For 11 crystals that contain copper, the question is which one has a maximum zone-centre phonon frequency without LO shift of 183.8 cm⁻¹ within 8.0 cm⁻¹. Runs use PBE+D3(BJ) with CP2K 2026.2, one crystal at a time. For each candidate, the volume per atom is known from earlier calculations:

| candidate | volume per atom (Å³) |
|---|---|
| CuSbCl4 (P2/m) | 24.6 |
| In2CuSbS2 (I-4m2) | 25.4 |
| LiCu2 (P6/mmm) | 12.1 |
| LaZnCu (Imm2) | 20.5 |
| CuSe (P4/nmm) | 18.4 |
| CuBiO3 (R-3c) | 13.6 |
| ZnAlCuP2 (Pmmm) | 17.4 |
| CuAuSn8 (C222) | 24.9 |
| Al3Cu (I4/mmm) | 14.5 |
| CuSn4 (Ccce) | 24.0 |
| GaCuCl4 (P2/m) | 21.0 |

Among crystals that contain copper, a larger volume per atom has mostly gone with a lower maximum zone-centre phonon frequency without LO shift in earlier results. The choice of the next candidate relies on this, within crystals that contain copper only.

The search begins with CuSe, whose maximum zone-centre phonon frequency without LO shift comes out at 218.3 cm⁻¹.

The result exceeds the target. Next is LaZnCu, whose volume per atom is larger at 20.5 Å³, and it gives 183.2 cm⁻¹.

The value lies within the tolerance, so this crystal is the answer to the search.